Calculations with LDA, performed in VASP 6.6.1, are used to determine the biaxial strain in the (001) plane at which TaAlSiGeO8 (I-4m2) attains a mean nearest-neighbour distance of 1.730 Å, within 0.001 Å. The admissible settings for a run are limited to -0.5, 0, +0.5 and +1 %.

A first calculation at 0 % gives a value of 1.724 Å.

At this stage the result was too low. It is known that stretching a crystal usually moves its atoms apart. Accordingly, the search moved to +0.5 %, where the calculated value was 1.727 Å.

A straight line through the last two runs reaches the target at about +1.00 %. The nearest available setting, +1 %, gives 1.730 Å.

This satisfies the tolerance. In total the search comprised three runs.